We want a crystal with a mean nearest-neighbour distance of 1.87 Å, to within 0.03 Å, from a list of 11 crystals that contain silicon. The calculations, with PBE in GPAW 26.7.0, go one candidate at a time.

To guide the choice, the table below gives the mean atomic mass of each candidate, which is known in advance.

<table>
<tr><th>candidate</th><th>structure</th><th>mean atomic mass (u)</th></tr>
<tr><td>HfWSi4</td><td>F222</td><td>79.11</td></tr>
<tr><td>Ti3Si3N8</td><td>P-6</td><td>24.28</td></tr>
<tr><td>WMoSi3Ge</td><td>Amm2</td><td>72.78</td></tr>
<tr><td>Si5SnC6</td><td>Pm</td><td>27.60</td></tr>
<tr><td>Si3Ge</td><td>R3</td><td>39.22</td></tr>
<tr><td>HfTa3Si4</td><td>Pmm2</td><td>104.21</td></tr>
<tr><td>SiPbB12</td><td>P4/mmm</td><td>26.07</td></tr>
<tr><td>AlW6Si</td><td>Pm-3</td><td>144.76</td></tr>
<tr><td>Si2SnC3</td><td>I-4m2</td><td>35.15</td></tr>
<tr><td>LaRu2Si2</td><td>I4/mmm</td><td>79.44</td></tr>
<tr><td>Si3As4</td><td>P6_3/m</td><td>54.85</td></tr>
</table>

The choice of candidates is guided by what earlier results show for crystals that contain silicon: a higher mean atomic mass usually comes with a larger mean nearest-neighbour distance. The first candidate is WMoSi3Ge, whose mean nearest-neighbour distance comes out at 2.62 Å. This is too high, so the next candidate should have a lower mean atomic mass: Ti3Si3N8, with 24.28 u. It gives 1.80 Å. A straight line through the last two results puts the target at a mean atomic mass of about 28.42 u. Of the candidates left, Si5SnC6 comes nearest (27.60 u), and it gives 1.91 Å. The last result lies above the target, which calls for a lower mean atomic mass. The candidate SiPbB12, at 26.07 u, yields 1.88 Å. This result is within the tolerance, and so this crystal is the answer to the search.